The band gap of crystals that contain rubidium and the search for a target value

The task here is to find, among 9 crystals that contain rubidium, a crystal whose band gap is 7.41 eV within 0.10 eV. Each candidate is calculated in turn with mBJ in VASP 6.6.1. Before these calculations, the structures were relaxed with a different method, PBEsol. Before the search begins, the mean atomic mass is known for all candidates. The values are listed below.

| candidate | mean atomic mass (u) |
|---|---|
| CsRbPb2I6 (P4/mmm) | 139.42 |
| Rb2PtI6 (Fm-3m) | 125.27 |
| Rb2PtCl4 (P4/mmm) | 72.55 |
| Rb2O (antifluorite) | 62.31 |
| RbNaI2O8 (R-3m) | 40.85 |
| Rb2PtS2 (Immm) | 86.03 |
| Rb2SrZnF6 (P4/mmm) | 43.79 |
| Rb2S (Pnma) | 67.67 |
| RbK3Hg2O4 (Amm2) | 66.79 |

We know from earlier results that, within crystals that contain rubidium, a higher mean atomic mass usually comes with a smaller band gap, and we let this guide the choice.

1. The first candidate is RbK3Hg2O4. Its band gap is 3.63 eV.
2. The result lies below the target, and we therefore turn to a crystal with a lower mean atomic mass: Rb2SrZnF6, whose mean atomic mass is 43.79 u. It gives 7.35 eV.

Since the result falls within the tolerance, the search ends with this crystal.